Matching a wanted ionisation energy among sheets that contain tungsten

To find which of 11 sheets that contain tungsten reaches an ionisation energy of 5.1 eV, to within 0.1 eV, the candidates go through rev-vdW-DF2 calculations in VASP 6.6.1 one at a time. The following table lists the mean nearest-neighbour distance of the candidates, known from earlier calculations.

| candidate | form | mean nearest-neighbour distance (Å) |
|---|---|---|
| W2Se3S | single layer | 2.4767 |
| WO2 | turned 180°, O over a hollow | 2.0510 |
| WTe2 | 4 layers | 2.7358 |
| W2MoS6 | single layer | 2.4123 |
| WSe2 | 4 layers | 2.5454 |
| WCl2O2 | 2 layers | 1.9972 |
| WSeS | 2 layers | 2.4554 |
| WMoS4 | single layer | 2.4097 |
| WS3 | single layer | 2.2255 |
| W2SeS3 | 2 layers | 2.4347 |
| WS2 | 4 layers | 2.4160 |

The search is guided by earlier results for sheets that contain tungsten, in which a larger mean nearest-neighbour distance usually came with a lower ionisation energy. For WTe2, the first candidate, the result is 4.8 eV. The value falls short, which calls for a smaller mean nearest-neighbour distance. Next comes WSe2, with 2.5454 Å, and it yields 5.1 eV. That is close enough to the target to end the search, after two runs, with this crystal.